## Tuning the density of Si3Ge2PbC2 (Pm) by strain along [001] under uniaxial stress

Goal: find the strain along [001] under uniaxial stress that brings the density of Si3Ge2PbC2 (Pm) to 5.431 g/cm³ within 0.005 g/cm³, using PBE calculations in GPAW 26.7.0. I can run the calculation at -1, 0, +1 and +2 % and at no other setting.

A first calculation at 0 % yields 5.461 g/cm³. The value so far is too high. Since stretching a crystal usually lowers its density, I moved to +2 %, which gave 5.396 g/cm³. From the last two runs, a linear estimate points to about +0.9 %, so I chose +1 % as the nearest available setting. It gives 5.428 g/cm³. This value is acceptable, and I stopped the search.